## Crystals that contain aluminium: search for a given mean nearest-neighbour distance

To find which of 16 crystals that contain aluminium reaches a mean nearest-neighbour distance of 2.586 Å within 0.050 Å, we ran rVV10 calculations in the unnamed code, one candidate at a time. The candidates and their already known mean atomic masses were as follows.

```json
[
  {"candidate": "Al2B4AsN5", "structure": "Cm", "mean atomic mass (u)": 20},
  {"candidate": "Al4Ga2As3I3", "structure": "Cm", "mean atomic mass (u)": 71},
  {"candidate": "Al4BiSb3", "structure": "I4mm", "mean atomic mass (u)": 85},
  {"candidate": "AlGaSbP", "structure": "P3m1", "mean atomic mass (u)": 62},
  {"candidate": "TiAl2GaSb2As2", "structure": "Pmm2", "mean atomic mass (u)": 71},
  {"candidate": "AlB2N3", "structure": "Amm2", "mean atomic mass (u)": 15},
  {"candidate": "AlGa2Au3Se3S3", "structure": "Cm", "mean atomic mass (u)": 91},
  {"candidate": "AlBAs2", "structure": "Amm2", "mean atomic mass (u)": 47},
  {"candidate": "AlBAs2", "structure": "P-6m2", "mean atomic mass (u)": 47},
  {"candidate": "AlB5Sb2N4", "structure": "P3m1", "mean atomic mass (u)": 32},
  {"candidate": "Al5BN6", "structure": "P-62m", "mean atomic mass (u)": 19},
  {"candidate": "AlGa2B2N5", "structure": "Imm2", "mean atomic mass (u)": 26},
  {"candidate": "AlGe2SbTe5", "structure": "P3m1", "mean atomic mass (u)": 104},
  {"candidate": "AlBN2", "structure": "Cm", "mean atomic mass (u)": 16},
  {"candidate": "Al3GaSbN3", "structure": "P3m1", "mean atomic mass (u)": 39},
  {"candidate": "Al2NCl", "structure": "P3m1", "mean atomic mass (u)": 26}
]
```

Among crystals that contain aluminium, a higher mean atomic mass had mostly gone with a larger mean nearest-neighbour distance in earlier results, and we chose candidates accordingly.

The first candidate was AlBAs2 (P-6m2), and its mean nearest-neighbour distance came out as 2.209 Å. Since the result was too low, we chose Al4Ga2As3I3, with a higher mean atomic mass (71 u). Its result was 2.559 Å. That matched the target of 2.586 Å, and no further crystals were checked.